**Share of Co replaced by Pt as a control on the density of Co5Ru2Si2Ge2 (P3m1)**

Using PBEsol in VASP 6.6.1, we searched for the share of Co replaced by Pt giving a density of 8.346 g/cm³ for Co5Ru2Si2Ge2 (P3m1), to within 0.300 g/cm³. Runs were possible only at 0, 20, 60, 80 and 100 %.

The first run, at 80 %, gave 12.644 g/cm³. The result exceeded the target. To find the direction, a second run followed at 100 %, which gave 13.581 g/cm³. Since the step had gone in the wrong direction, we tried 60 % on the other side and obtained 11.627 g/cm³. The direction was right but the step too small, so we tried 20 %. This gave 9.800 g/cm³. The previous step fell short, so 0 %, further along, came next. It gave 8.549 g/cm³. This was within the tolerance, and the search ended after five runs.